We look for the biaxial strain in the (001) plane that brings the density of Na2HgO2 (I4/mmm) to 6.39 g/cm³ (tolerance 0.03 g/cm³), calculating with r2SCAN in VASP. Settings available for runs: -4.5, -3, -1.5 and 0 %. Intermediate values are not covered.

The search begins at 0 %, with a result of 6.07 g/cm³.

So far the result is too low. It is known that stretching a crystal usually lowers its density, so -3 % is the next setting to try. It gives 6.40 g/cm³. The result lies within the tolerance, and the search ends after two runs.